For TaNb3Si3Ge (Pm), we want a volume per atom of 16.29 Å³ (within 0.01 Å³) and ask which strain along [001] under uniaxial stress gives it. Calculations with r2SCAN in GPAW were used to find out. The calculations could be done at -1.2, 0, +1.2 and +2.4 % only.

The run at 0 % comes out at 16.32 Å³. So far the value is too high. We know that stretching a crystal usually gives it more volume, so the next step was -1.2 %, which gave 16.29 Å³. This meets the target of 16.29 Å³ within the tolerance, which ends the search.